**Locating a given minimum direct gap among crystals that contain gallium**

This entry documents a search among 8 crystals that contain gallium for a minimum direct gap of 0.997 eV (tolerance 0.050 eV), evaluating candidates individually with MS2 in VASP 6.6.1. Before the present calculations, each structure was relaxed with LDA. The candidates and their known mean atomic mass are as follows.

```
candidate,mean atomic mass (u)
Ga3In2As3P2 (R3m),73
GaInBi2O6 (P-3m1),70
GaInAsP (R3m),73
Ga5As3P2 (I-4m2),64
GaInAs2 (P3m1),84
GaInP2 (P3m1),62
Sc2GaInO6 (P-3m1),37
Ga5Sb2As3 (I-4m2),82
```

The choice of candidate is guided by earlier results for crystals that contain gallium: where the mean atomic mass is higher, the minimum direct gap is mostly smaller.

The search starts with GaInP2, which gives 1.320 eV.

To bring the result down, a crystal with a higher mean atomic mass is chosen, namely Ga5As3P2 at 64 u, and it yields 1.546 eV.

Ga5As3P2 moved the result away from the target, showing that the mean atomic mass is not all that matters. As the result exceeds the target, the next candidate should have a higher mean atomic mass. Ga3In2As3P2, with 73 u, yields 0.970 eV.

This value lies within the tolerance, which identifies the crystal sought. The search stops after three runs.